From a pool of 10 crystals that contain hafnium, one candidate at a time is calculated with PBE in GPAW, with the goal of finding a density of 12.071 g/cm³ to within 0.300 g/cm³.

For each candidate, the mean atomic mass is available in advance and is shown below.

```
candidate,structure,mean atomic mass (u)
HfWCN,P4/mmm,97
HfS,WC type,105
Hf3WSi2,C2,129
Hf3P2Se2S,Amm2,98
ZrHfSO3,Amm2,58
HfTaV2N4,P3m1,65
Hf4InAg,C2/m,156
ZrHfSn2S8,C222,64
ZrHfTi2O8,P2,41
HfGeN2,P4/mmm,70
```

Earlier results for crystals that contain hafnium indicate that those with a higher mean atomic mass mostly also have a higher density, and this trend guides the choice of candidates.

ZrHfTi2O8 is calculated first and gives 5.229 g/cm³. With the value too low, a higher mean atomic mass is sought, and Hf3WSi2 (129 u) is selected. It returns 12.207 g/cm³. As this matches the target within the tolerance, the crystal sought has been found and the search terminates.